**Zn2SeS (Pmn2_1): adjusting biaxial strain in the (010) plane to reach a given density**

I ask at which biaxial strain in the (010) plane the density of Zn2SeS (Pmn2_1) reaches 4.736 g/cm³, within 0.009 g/cm³, and answer it with r2SCAN calculations in the unnamed code. For this question I am restricted to runs at -0.8, 0, +0.8 and +1.6 %.

The run at 0 % comes first and gives 4.753 g/cm³.

The value so far is too high. Since stretching a crystal usually lowers its density, I move to +0.8 %, which gives 4.708 g/cm³.

The target of 4.736 g/cm³ lies between the results for 0 % and +0.8 %, which are neighbouring settings, but neither result is within the tolerance. The closest is 0 %, with 4.753 g/cm³. A straight line between the two results reaches the target at about +0.30 %.